The goal is a refractive index of 3.221, to within 0.020, among 10 crystals that contain zirconium. Candidates are calculated one after another with r2SCAN in the unnamed plane-wave code.

Previous calculations provide the band gap for each candidate, shown in the table.

| candidate | structure | band gap (eV) |
|---|---|---|
| Zr3HfO8 | P-42m | 4.72 |
| ZrHfTi2O8 | Cm | 3.80 |
| BaSrZrTiO6 | F-43m | 2.86 |
| ZrO2 | Pbcn | 4.86 |
| ZrTi3O8 | P2/m | 2.36 |
| ZrSnO3 | R3m | 3.20 |
| Ba2ZrPbO6 | Fm-3m | 2.79 |
| BaZrN2 | P4/nmm | 1.47 |
| ZrO2 | P4_2/mnm | 4.13 |
| ZrHfS4 | Pc | 1.35 |

The band gap serves as a guide here, since earlier results for crystals that contain zirconium show that a larger band gap mostly comes with a lower refractive index.

1. The calculation for Zr3HfO8, the first candidate, yields 2.233.
2. The result is below the target. We move to a smaller band gap and take ZrHfS4 (1.35 eV), which gives 3.219.

The crystal fits the target 3.221. The search is finished.